Question: at which thickness of a film with (110) faces does the electron affinity of ScAlN2 (P4/mmm) reach 1.98 eV, within 0.01 eV? Calculations with r2SCAN in the unnamed code are used to answer it. Only the following settings can be checked: 6.4, 10.7, 15 and 19.3 Å.

Starting at 19.3 Å yields 2.32 eV. Too high at the extreme setting means every candidate left lies on one side of it. The next run uses 10.7 Å and returns 2.01 eV. Since the last step moved toward the target without reaching it, the next run is at 6.4 Å. Result: 1.98 eV. The result meets the target (1.98 eV) within tolerance. Search complete.